The minimum direct gap of GaInO3 (R-3) as a function of pressure

At which pressure does GaInO3 (R-3) reach a minimum direct gap of 2.15 eV, within 0.03 eV? We answer this with PBEsol calculations in VASP. Only the settings 0, 4, 8 and 16 GPa are available for runs.

A first run at 0 GPa returns 1.85 eV. Since the opening run used a limiting setting and its value was too low, only one side is left to try. Running 8 GPa next gives 2.15 eV. This lies within the tolerance of the target, so the search ends after two runs.